For HfO2 (P2_1/c), the strain along [010] under uniaxial stress required to bring the effective electron mass to 1.264 mₑ, within 0.010 mₑ, was established by a series of PBE calculations with the unnamed plane-wave code. Runs can be performed only at the settings 0, +0.8, +1.6 and +2.4 %, and no intermediate values are accessible.

At 0 %, a value of 1.462 mₑ was obtained. The first run sat at the edge of the available settings and exceeded the target. The search therefore moved inward to +0.8 %, where the result was 1.350 mₑ. A linear estimate based on the last two results places the target near +1.41 %. The closest available setting is +1.6 %, at which 1.269 mₑ was obtained. The target of 1.264 mₑ is thus met within the tolerance, and the search was concluded after three runs.